The aim is a minimum direct gap of 2.206 eV (tolerance 0.040 eV) for Zn2SeS (Cm), to be reached by varying the thickness of a film with (010) faces. Calculations use PBEsol in GPAW 26.7.0. Calculations are available only at 3.9, 5.8, 7.8 and 9.7 Å.

The first run, at 5.8 Å, gives 2.481 eV. With the result above the target and only one point available, a run at 3.9 Å tests the direction. It returns 2.942 eV. The wrong direction was taken, so the next run lies on the other side, at 9.7 Å. It gives 2.215 eV. No further adjustment is required, as this result meets the tolerance.